Setting the minimum direct gap of HfSn3O8 (Pmmm) through the biaxial strain in the (010) plane

The task was to find, by calculation with PBEsol in VASP, the biaxial strain in the (010) plane at which HfSn3O8 (Pmmm) has a minimum direct gap of 1.31 eV within 0.03 eV. I should say that runs are possible at 0, +1.5, +3 and +4.5 % and at nothing in between.

The first setting tried was 0 %, and it gave 1.55 eV.

The first run was at one end of the available settings, and its result came out too high. That leaves only the settings on one side, so the next run used +1.5 %, which gives 1.31 eV. This result is close enough to 1.31 eV, so no further runs are needed. The search took two runs in total.